In this search, the setting that changes is the biaxial strain in the (0001) plane, and the goal is a volume per atom of 25.50 Å³ for Ga2In3As3P2 (R3m), within 0.03 Å³. All runs use r2SCAN in VASP. Only the following settings can be computed: -0.5, 0, +0.5 and +1 %.

The search opens at 0 %, with a result of 25.10 Å³. With the current result too low, physics offers a clear hint: stretching a crystal usually gives it more volume. Following that hint, the search moves to +1 %, which gives 25.50 Å³. That result lies within the tolerance, and the search ends here, after two runs.